For ScInN2 (C2/m), the aim is a density of 4.50 g/cm³, within 0.20 g/cm³, and the quantity to be varied is the share of In replaced by Al. The calculations were carried out at the MACE-MPA-0 level in MACE. Calculations are, however, available only at 0, 33.3, 66.7 and 100 %, so the answer must be drawn from these settings alone.

At 0 %, the calculation yields 6.40 g/cm³. 66.7 % is taken next, because the first run, made at the outermost setting, returned a value that was too high and so left only one direction open. The value at 66.7 % is 5.00 g/cm³. Taking the last two results to lie on a straight line gives an estimate of about 91 %, and the run is made at the nearest available setting, 100 %. It gives 4.13 g/cm³. The available settings do not permit the target to be met. The results for 66.7 % and 100 %, which are neighbours, lie on either side of 4.50 g/cm³, yet each misses it by more than the tolerance. 100 % gives the closest value, 4.13 g/cm³. A straight line between the two results crosses the target at around 86 %.